Among 12 crystals of space group I4/mmm that contain chlorine, one is wanted with a band gap of 4.0 eV, give or take 0.2 eV. The band gap comes from PBE calculations in GPAW 26.7.0, run for one candidate at a time.

Earlier calculations already give the formation energy for every candidate, as listed here.

```
candidate     formation energy (eV/atom)
Li2MnCl4                         -1.5112
Ag3AuCl4                         -0.2942
Sr2CaCl6                         -2.3012
Mg4Cd2P2I5Cl                     -0.6652
Na3AuCl4                         -1.3501
Na4MgTe2Cl2                      -1.1895
Cs2SnI4Cl2                       -1.2264
K2MgCl4                          -1.9663
CsRb3Br2Cl2                      -1.9190
Mg4Cd2P2ICl5                     -1.0613
Na4Li2CdCl8                      -1.6918
Cu3AuCl4                         -0.1270
```

The choice here is guided by earlier results for crystals of space group I4/mmm that contain chlorine, where a higher formation energy has mostly come with a smaller band gap.

The search starts with CsRb3Br2Cl2, which gives 4.5 eV.

That is too high, so the next candidate has a higher formation energy: Na4Li2CdCl8, with -1.6918 eV/atom. It gives 4.1 eV.

That matches 4.0 eV within the tolerance, so this crystal is the one sought, found after two runs.